This search covers 15 crystals of four elements. The target is a band gap of 2.141 eV, with a tolerance of 0.200 eV, and I calculate the candidates singly with WC in ABINIT. For the structures I used geometries previously relaxed with PBE.

The candidates are listed below with their known values of mean atomic mass.

```
candidate	structure	mean atomic mass (u)
ZrTiSn2O6	Amm2	47.25
AlGa3As2N2	P3m1	51.75
CaTiSeO2	P3m1	39.78
LaLuAl2O6	I-42m	46.38
Ga3InSb3As	Amm2	95.52
LuSc2AlO6	R3	38.79
Ga3InSb3As	R3m	95.52
TaCoIrRu	Pmmm	133.29
HfTi2WSi4	Pm	71.30
Li3PSe2S2	P-42m	34.23
Sc2GaInO6	R3	37.04
ScAlGa2O6	R3	30.74
ZrHfGe2O8	C222	45.25
BaSrTi2O6	Fm-3m	41.67
Al3GaIn4N8	Cm	45.13
```

I used a trend from earlier results for crystals of four elements. Those with a higher mean atomic mass mostly have a smaller band gap.

The first candidate is AlGa3As2N2, with a band gap of 0.000 eV. The value is below the target. I therefore chose ScAlGa2O6, with its lower mean atomic mass of 30.74 u, and got 3.778 eV. A straight line through the last two results puts the target at a mean atomic mass of about 39.84 u. Of the remaining candidates, CaTiSeO2 comes nearest (39.78 u), and it gives 0.618 eV. From a linear estimate over the last two runs, the mean atomic mass should be about 35.42 u. The closest remaining candidate is Li3PSe2S2 at 34.23 u, which gives 1.817 eV. None of my four runs produced the crystal I was after. The results and the search rule place its mean atomic mass between 30.74 u and 34.23 u, and no untried candidate on my list has a value there. The closest was Li3PSe2S2, with 1.817 eV.